### Searching crystals of four elements for a wanted mean nearest-neighbour distance

The aim here is to find, among 10 crystals of four elements, one with a mean nearest-neighbour distance of 1.944 Å to within 0.030 Å. Each candidate is calculated in turn using PBE in CP2K.

We already know the mean atomic mass of each candidate, collected in the table below.

```
candidate,mean atomic mass (u)
Hf2TiNiSi4 (Pm),72
ZrZnAl2N4 (Pm),33
Al2In3Sb4As (R3m),96
Ca2TiSnO6 (Amm2),34
ScInCu2O4 (P-3m1),44
ZrHf2Pb3O9 (Amm2),81
Pb10TeSeS8 (P-1),127
Zn2Cd3Se2S3 (Cm),72
NaTaSO2 (P4/mmm),54
LuAlGa2S6 (R3),53
```

The choice is guided by earlier results for crystals of four elements: those whose mean atomic mass is higher mostly have a mean nearest-neighbour distance that is larger.

The first candidate is Al2In3Sb4As, with a mean nearest-neighbour distance of 2.737 Å.

The last result is too high, which points to a crystal with a lower mean atomic mass. For ZrZnAl2N4, with 33 u, we get 1.937 Å.

That makes it the crystal the search was after, and it ends after two runs.